**Determination of the pressure required for a given Fermi velocity of HfRh3 (Cu3Au type)**

The target is a Fermi velocity of 4.741 ×10⁵ m/s for HfRh3 (Cu3Au type), with a tolerance of 0.020 ×10⁵ m/s. The pressure is varied between runs, each calculated with PBEsol in VASP. At settings other than 0, 5, 10, 15 and 20 GPa, no runs could be done.

The calculation at 10 GPa serves as a starting point and gives 4.626 ×10⁵ m/s.

The value lies below the target. To establish the direction of change, a further run is made at 20 GPa, which yields 4.841 ×10⁵ m/s.

Drawing a straight line through the two most recent results gives an estimate of about 15.3 GPa. At the nearest available setting, 15 GPa, the value is 4.736 ×10⁵ m/s.

With this value the tolerance is met, and the search is complete.